The search looks for the thickness of a film with (100) faces that brings the mean nearest-neighbour distance of GeO2 (rutile) to 1.837 Å within 0.001 Å, using r2SCAN calculations in the unnamed plane-wave code. Runs are possible only at 6.6, 8.9, 11.1 and 13.3 Å.

The first run, at 11.1 Å, gives 1.850 Å.

The result lies above the target, and a single run gives no direction. The run at 13.3 Å gives 1.854 Å.

The last step moved away from the target, so 8.9 Å, in the opposite direction, is tried next. It gives 1.843 Å.

The last step went the right way but not far enough, so the next run is at 6.6 Å, further on. It gives 1.836 Å.

The tolerance is met, which completes the search after four runs.